## Screening films that contain bismuth for a given minimum direct gap

The aim was to find, among 12 films that contain bismuth, a crystal whose minimum direct gap is 0.59 eV to within 0.08 eV. Each candidate was calculated separately using PBE in GPAW. Listed here is the mean nearest-neighbour distance of each candidate, as obtained in earlier calculations.

| candidate | crystal structure | film | mean nearest-neighbour distance (Å) |
|---|---|---|---|
| Li2ScBiS4(010) | C2/m | 7.6 Å | 2.434 |
| AlGa3Bi2As2(010) | Cm | 4.3 Å | 2.528 |
| Al3Ga3Bi2SbAs3(010) | Cm | 6.4 Å | 2.551 |
| Bi2SeO2(101) | I4/mmm | 7.5 Å | 2.321 |
| BiSeI(010) | Pnma | 6.3 Å | 2.817 |
| GaInBiI(10-10) | P6_3mc | 13.2 Å | 2.961 |
| YBiO3(11-20) | P3m1 | 5.6 Å | 2.149 |
| AlInBiSb(11-20) | R3m | 4.6 Å | 2.730 |
| Sr3Ca6BiAs2P3(110) | – | 9 Å, As at the surface | 2.893 |
| Bi2TeO2(101) | I4/mmm | 11.5 Å | 2.416 |
| NaBiTe2(11-20) | R-3m | 9.0 Å | 2.987 |
| NaBiS2(11-20) | R-3m | 6.1 Å | 2.788 |

Earlier results for films that contain bismuth show that those with a larger mean nearest-neighbour distance mostly have a smaller minimum direct gap, and this is used to guide the choice of candidates.

The first candidate is YBiO3(11-20), with a calculated minimum direct gap of 2.35 eV.

The value is too high. Moving to a larger mean nearest-neighbour distance, the next candidate was NaBiS2(11-20), with 2.788 Å, and it gave 0.55 eV.

This is the crystal in question, and the search ends after two runs.